The task is to find the strain along [11-20] under uniaxial stress that gives WSiC2 (P6_3mc) a density of 8.494 g/cm³, to within 0.005 g/cm³. The density is calculated with CHGNet 0.3.0 in the chgnet package. Calculations can be run only at the settings -3, -1.5, 0, +1.5 and +3 %.

The first run, at -3 %, gives 8.540 g/cm³.

At this stage the value is too high. Because stretching a crystal usually lowers its density, the search moves to -1.5 %. The result is 8.519 g/cm³.

By a linear estimate, the target lies at about +0.3 %. The closest setting we can use is 0 %, which gives 8.493 g/cm³.

The result falls within the tolerance around the target. The search is complete after three runs.

The following table gathers the runs just described. Their order is the order of execution.

```
strain (%)  density (g/cm³)
-3                    8.540
-1.5                  8.519
0                     8.493
```